The pressure of PtSe2 (CdI2 type) is to be brought to -4.2 GPa, within 0.3 GPa, by a suitable choice of biaxial strain in the plane normal to [001]. The calculations use PBEsol in the unnamed plane-wave code. Calculations can be run only at the settings -3, -2.5, -2, -1.5, -1, -0.5, +0.5, +1, +1.5, +2, +2.5 and +3 %, so the answer has to be taken from among these values.

Starting at +2 %, the calculation gives -2.8 GPa. Here the value is too high, and stretching a crystal lowers the pressure in it. This points to +2.5 % as the next setting, which yields -3.4 GPa. Drawing a straight line through the two latest points puts the target at roughly +3.17 %. At +3 %, the nearest available setting, the result is -4.1 GPa. This is close enough to the target to fall within the tolerance, and the search finishes with three runs.